Among 12 point defects in crystals that contain magnesium, one with a substitution energy of 0.914 eV, within 0.200 eV, was sought. Candidates were calculated one after another with PBE in Quantum ESPRESSO.

Each candidate's change in volume per atom, as obtained in earlier calculations, is given in the following table.

```
candidate  crystal structure                      defect  change in volume (%)
MgMn2Te3               P-3m1  Bi-doped, cell of 36 atoms                 2.316
MgSn2O3               P2_1/m  Au-doped, cell of 24 atoms                 2.193
Mg2Zn3O5                 R3m   F-doped, cell of 30 atoms                 2.074
Mg2TeSe                P-4m2  Br-doped, cell of 32 atoms                -0.324
MgZnGeO4                Imma  Au-doped, cell of 28 atoms                 3.442
MgHfAl2O6               Imm2  Bi-doped, cell of 40 atoms                 2.976
Mg2SiGeN4                 Pc   O-doped, cell of 32 atoms                 1.357
MgCu2Sn             P6_3/mmc  Pb-doped, cell of 24 atoms                 1.426
Mg5ZnO6                 P2/m  Sb-doped, cell of 48 atoms                 4.371
MgTiO3                   R-3   V-doped, cell of 40 atoms                -0.363
MgZn4CdO6               P3m1  Al-doped, cell of 36 atoms                -0.469
MgZrN2                  R-3m  In-doped, cell of 28 atoms                 1.072
```

Earlier data on point defects in crystals that contain magnesium linked a larger change in volume per atom with a higher substitution energy in most cases. This relation, limited to point defects in crystals that contain magnesium, directed the search. Candidate 1, Al-doped MgZn4CdO6, gave a substitution energy of -3.120 eV. Since the value fell short of the target, Pb-doped MgCu2Sn was chosen for its larger change in volume per atom of 1.426 %. Its result was 0.587 eV. Too low. A larger change in volume per atom was sought, and F-doped Mg2Zn3O5, at 2.074 %, gave 0.025 eV. The result for F-doped Mg2Zn3O5 moved away from the target, against the rule of thumb, so the change in volume per atom was not all that counted. The search continued. Since the value fell short of the target, Bi-doped MgMn2Te3 was chosen for its larger change in volume per atom of 2.316 %. Its result was 0.901 eV. It matched 0.914 eV within the tolerance, which identified it as the crystal looked for. The search took four runs.